The lattice parameter b of Si2SnC (Pmm2) as a function of pressure, with a search for a target value

For Si2SnC (Pmm2), I want the pressure that puts the lattice parameter b at 3.9391 Å, within 0.0060 Å. The runs use PBE in the unnamed code. I could only run the calculations at 0, 3, 6, 9 and 12 GPa.

The run at 0 GPa comes first and gives 3.9521 Å. The value so far is too high. Since pressure usually shortens the lattice parameters, I moved to 3 GPa, which gave 3.9243 Å. I could not find a setting within the tolerance. 0 GPa and 3 GPa are adjacent settings whose results bracket 3.9391 Å, yet both miss it. 0 GPa comes closest, at 3.9521 Å. Interpolating linearly between them puts the target at about 1.4 GPa.